A survey of crystals of space group I-4m2 in search of a wanted elastic constant C11

We want to find, among 14 crystals of space group I-4m2, one whose elastic constant C11 is 177.86 GPa to within 6.00 GPa. Each candidate is calculated in turn with PBE+D3(BJ) in CP2K 2026.2.

Earlier calculations give the mean nearest-neighbour distance for every candidate, as listed in the following table.

| candidate | mean nearest-neighbour distance (Å) |
|---|---|
| LaAlS3 | 2.512 |
| Zn3SeS2 | 2.360 |
| AlIn2P3 | 2.464 |
| Al3SbAs2 | 2.503 |
| AlIn2As3 | 2.563 |
| SiGe9 | 2.458 |
| In3As2N | 2.452 |
| Al5Sb3As2 | 2.561 |
| Cd3SeS2 | 2.567 |
| Al3As2N | 2.213 |
| Al3As2P | 2.416 |
| Al2GaN3 | 1.904 |
| GaIn2N3 | 2.083 |
| Al2GaSb3 | 2.665 |

In earlier results for crystals of space group I-4m2, the mean nearest-neighbour distance and the elastic constant C11 mostly move in opposite directions, those with a larger mean nearest-neighbour distance having a lower elastic constant C11. We follow this trend in choosing.

We begin with LaAlS3, which gives 137.23 GPa.

This is too low, so we turn to a crystal with a smaller mean nearest-neighbour distance: Al3As2P, with 2.416 Å. It gives 144.56 GPa.

A linear estimate from the last two results suggests a mean nearest-neighbour distance near 1.980 Å. The closest remaining candidate is Al2GaN3, at 1.904 Å, which yields 379.56 GPa.

A straight line through the last two results puts the target at a mean nearest-neighbour distance of about 2.343 Å. Of the remaining candidates, Zn3SeS2 comes nearest with 2.360 Å, and it gives 121.88 GPa.

The last two results, taken along a straight line, point to a mean nearest-neighbour distance of about 2.261 Å. Among those left, Al3As2N with 2.213 Å is nearest, and it gives 178.90 GPa.

That settles the search: this crystal is the one that was looked for.